Task: find the biaxial strain in its plane at which the mean nearest-neighbour distance of Pb2SeS (single layer) reaches 2.714 Å within 0.001 Å, using PBEsol calculations in GPAW 26.7.0. The calculations can be run at -1.6, -0.8, 0, +0.8 and +1.6 % and at no other setting.

A first run at 0 % yields 2.721 Å. Too high, but which way to go is not yet known. At −1.6 %: 2.732 Å.

Drawing a straight line through the last two results gives roughly +1.02 %. The closest setting, +0.8 %, yields 2.717 Å. A linear estimate puts the target at about +1.28 %, so +1.6 % is next and gives 2.714 Å. This matches 2.714 Å within the tolerance. The search ends after four runs.